The question is this. At which pressure does the density of AlB2N3 (C2/m) reach 2.50 g/cm³, within 0.01 g/cm³? Calculations with rev-vdW-DF2 in VASP will answer it. Runs are possible at 0, 0.5, 1 and 1.5 GPa, and at no other setting.

A first calculation at 0 GPa yields 2.43 g/cm³.

So far the result is too low. It is known that pressure raises the density. The search therefore moves to 1 GPa. The value there is 2.50 g/cm³.

The result is close enough to 2.50 g/cm³. The search is complete after two runs.